Using PBEsol in VASP, we look for the biaxial strain in the (001) plane at which FeRu (P4/nmm) reaches a net spin moment per atom of 1.12 μB, allowing 0.01 μB either way. Only a fixed set of settings is available for runs, namely -1.5, 0, +1.5 and +3 %.

The first run, at 0 %, gives 1.05 μB. The value is too low, but one run does not show the direction. We try +1.5 % next and get 1.08 μB.

The last two runs, joined by a straight line, point to about +3.5 %. So we take +3 %, the closest available setting, which gives 1.13 μB. This is close enough to the target of 1.12 μB, which ends the search after three runs.